From 14 films that contain gallium, a crystal is to be identified whose ionisation energy is 4.769 eV, within 0.090 eV. The ionisation energy is obtained one candidate at a time from WC calculations in SIESTA. The crystal structures had been relaxed with PBEsol before these calculations. The values of band gap from earlier calculations are collected in the following table.

```
candidate,crystal structure,film,band gap (eV)
VGaC2(11-20),P6_3mc,4.9 Å,0.4
AlGaPN(11-20),P3m1,7.0 Å,1.1
Ga4TeSe5(010),–,"12 Å, Te at the surface",1.1
Al2Ga2GeO8(001),C2/m,15.2 Å,1.4
Ga3AlAs4(11-20),P3m1,10.0 Å,1.3
GaInN2(11-20),P3m1,5.0 Å,0.7
GaIn2SbAs2(11-20),P3m1,8.6 Å,1.0
AlGa2Sb2As(010),Imm2,8.5 Å,0.7
GaPO4(100),I-4,7.4 Å,3.2
GaAgAsBr(010),Cc,12.5 Å,0.8
Ga3InC3(11-20),P-6m2,3.4 Å,0.5
Ga2Se3(010),–,"12 Å, Se at the surface",1.3
Ga4Se5S(010),–,"12 Å, S at the surface",1.3
AlGa4AsP4(11-20),R3m,5.8 Å,0.3
```

The choice is guided by earlier results for films that contain gallium: where the band gap is larger, the ionisation energy is mostly higher as well. For Ga3AlAs4(11-20), the first candidate, the calculation gives 5.155 eV. Since the value is too high, a candidate with a smaller band gap is chosen, namely AlGaPN(11-20) (1.1 eV). The calculation gives 5.218 eV. The result for AlGaPN(11-20) moved away from the target, contrary to the rule of thumb. The band gap is therefore not all that determines the result. The search continues. Since the value is too high, a candidate with a smaller band gap is chosen, namely GaAgAsBr(010) (0.8 eV). The calculation gives 4.747 eV. This crystal is therefore the one sought, and the search ends.